The question addressed here is which of 12 crystals of space group Pmm2 has a mean nearest-neighbour distance of 2.66 Å, within 0.03 Å. The mean nearest-neighbour distance is calculated with PBEsol in VASP 6.6.1, one candidate at a time. Prior to the search, the mean atomic mass of each candidate is known. These values are given below.

<table>
<tr><th>candidate</th><th>mean atomic mass (u)</th></tr>
<tr><td>PtIrWMo</td><td>166.8</td></tr>
<tr><td>SrMgHfTiO6</td><td>43.4</td></tr>
<tr><td>TaVP2</td><td>73.5</td></tr>
<tr><td>Cd8Te7Se</td><td>117.0</td></tr>
<tr><td>GaBiSbP</td><td>107.9</td></tr>
<tr><td>CsLuScAsC</td><td>88.0</td></tr>
<tr><td>VCrN2</td><td>32.7</td></tr>
<tr><td>TaSi2GeO8</td><td>36.5</td></tr>
<tr><td>BaCaNb2O6</td><td>45.9</td></tr>
<tr><td>Ca2TiSnO6</td><td>34.3</td></tr>
<tr><td>TaVGe2</td><td>94.3</td></tr>
<tr><td>Ga2In2SbAs3</td><td>89.5</td></tr>
</table>

The choice is guided by earlier results for crystals of space group Pmm2, in which those with a higher mean atomic mass mostly also have a larger mean nearest-neighbour distance.

1. The first crystal calculated is VCrN2, with the result 2.02 Å.
2. The result lies below the target. Moving to a higher mean atomic mass, the next candidate is GaBiSbP, at 107.9 u, and it gives 2.61 Å.
3. A straight line through the last two results puts the target at a mean atomic mass of about 114.3 u. Of the remaining candidates, Cd8Te7Se comes nearest (117.0 u), and it gives 2.77 Å.

After three runs, no crystal satisfying the criterion has been found. The results obtained and the rule that directed the search indicate a mean atomic mass in the range from 107.9 u to 117.0 u for the wanted crystal. No candidate that has not yet been tried lies in this range. The nearest value recorded is 2.61 Å, for GaBiSbP.